### Screening crystals of space group P3m1 for a specified density

This record addresses the following question: which of 14 crystals of space group P3m1 has a density of 3.7 g/cm³, within 0.3 g/cm³? The density is calculated for one candidate at a time with PET-OMAD-S in UPET 0.3.1.

The mean atomic mass, known for all candidates, is given in the table below.

| candidate | mean atomic mass (u) |
|---|---|
| TaNb3Ni8 | 77 |
| AlSbPN | 48 |
| MgSnPbSe3 | 98 |
| TiW | 116 |
| InAg3Au3Sn | 144 |
| GaB5As3P3 | 37 |
| AlTlPt4P3I3 | 124 |
| HfV2CN2 | 53 |
| BaSrHgBi2 | 169 |
| ZnCd2Te2Se | 104 |
| SiC7 | 14 |
| Ti3Nb3C4 | 47 |
| AlIn2AsP2 | 66 |
| Y3Al2InN6 | 43 |

Among crystals of space group P3m1, a higher mean atomic mass has mostly gone with a higher density in earlier results, and the search uses this as a guide.

Y3Al2InN6 is taken first. Its density comes out as 4.8 g/cm³. The value is above the target. Next comes a crystal with a lower mean atomic mass: GaB5As3P3, at 37 u. Its result is 4.5 g/cm³. To bring the result down, a crystal with a lower mean atomic mass is chosen, namely SiC7 at 14 u, and it yields 3.5 g/cm³. As the result falls within the tolerance, this crystal is the one the search was for.